## Finding the biaxial strain in the (001) plane that gives Sc2SiGeO7 (Cm) a chosen minimum direct gap

We want the biaxial strain in the (001) plane at which Sc2SiGeO7 (Cm) has a minimum direct gap of 5.27 eV, give or take 0.01 eV, and find it with r2SCAN+rVV10 in the unnamed code. The runs are restricted to -1.6, -0.8, 0, +0.8 and +1.6 %. No other settings can be used.

The first run, at 0 %, gives 5.22 eV.

Too low, then, and with one run there is no telling which direction helps. A run at +1.6 % follows and yields 5.14 eV.

From a straight line through the last two runs, the target should lie near -1.00 %. A run at -0.8 %, the nearest setting on offer, gives 5.27 eV.

That is within the tolerance, and the search is complete.

Here is the full list of runs from this section, in the order they were run.

| strain (%) | minimum direct gap (eV) |
|---|---|
| 0 | 5.22 |
| 1.6 | 5.14 |
| -0.8 | 5.27 |